**Finding the biaxial strain in the (0001) plane that gives Al2Ga2In3As7 (R3m) a chosen in-plane stress**

The task is to find the biaxial strain in the (0001) plane at which Al2Ga2In3As7 (R3m) has an in-plane stress of -0.563 GPa, to within 0.100 GPa. The calculations use PET-OMat-S in UPET 0.3.1. Only the following settings are available for runs: -1, -0.5, +0.5 and +1 %.

A first calculation at -1 % yields -1.256 GPa. Our current result is too low. We know that more stretching needs more tensile stress, and this tells us to move to +0.5 %. There the value is 0.578 GPa. Drawing a straight line through the last two results, we expect the target near -0.43 %. We run at -0.5 %, the closest setting available, and obtain -0.622 GPa. That is within the tolerance, and the search is complete.

The following table gathers each run mentioned above, arranged in the order in which it was made.

```
strain (%)  in-plane stress (GPa)
-1                         -1.256
0.5                         0.578
-0.5                       -0.622
```